This workflow searches for the biaxial strain in the (0001) plane that brings the bulk modulus of MgGeN2 (R3m) to 138 GPa (tolerance 1 GPa). Each run is a PBEsol calculation in Quantum ESPRESSO 7.5. Calculations can be carried out only at -1.5, -0.75, 0, +0.75 and +1.5 %, so any answer is restricted to these settings.

Starting at −1.5 % gives a value of 153 GPa.

The first run used a setting at the end of the available range, and its result was too high. Only settings on one side therefore remain, and the next to try is 0 %, which gives 138 GPa. This lies within the tolerance, so the search ends.